This part of the report searches for the biaxial strain in the (001) plane that gives BaAsF (Cmcm) a density of 5.141 g/cm³, within 0.020 g/cm³, based on calculations with rev-vdW-DF2 in CP2K 2026.2. Only the settings -2, -1, 0, +1 and +2 % were available for the runs.

I started with a run at 0 %, which gives 5.295 g/cm³.

Physics gives a clear hint here: stretching a crystal usually lowers its density. With the value too high, the next setting to try was +2 %, and it produced 5.132 g/cm³. This meets the target of 5.141 g/cm³ within the tolerance, which brought the search to an end.